## Screening crystals that contain indium by bulk modulus

We search 15 crystals that contain indium for a bulk modulus of 59.3 GPa, within 5.0 GPa. Each candidate is calculated in turn with r2SCAN in the unnamed plane-wave code. The table below lists the formation energy of each candidate from earlier calculations.

```
candidate,formation energy (eV/atom)
AlInO3 (cubic perovskite),-2.08
Al5InAs6 (Pmm2),-0.59
Y2ScInN4 (R-3m),-1.49
In6Sb3AsP2 (Pmm2),-0.27
Al3GaIn2Sb6 (P3m1),-0.23
InAlN2 (P3m1),-0.74
Ga2InN3 (Imm2),-0.43
InAs (wurtzite),-0.39
In2AsP (R-3m),-0.13
Li2LuInO4 (I-4m2),-2.55
AlIn2BP4 (Cm),-0.22
AlGaInAs3 (C222_1),-0.48
In4SbAs2P (P3m1),-0.31
Y2ScInN4 (I-4m2),-1.46
In3Sn (I4/mmm),0.06
```

Earlier results for crystals that contain indium show that those with a higher formation energy mostly have a lower bulk modulus. This guides the choice.

1. First candidate: AlGaInAs3. Result: 68.1 GPa.
2. To bring the value down, a crystal with a higher formation energy is chosen. This is InAs (-0.39 eV/atom), which gives 56.7 GPa.

This crystal matches the target. No further candidates are needed.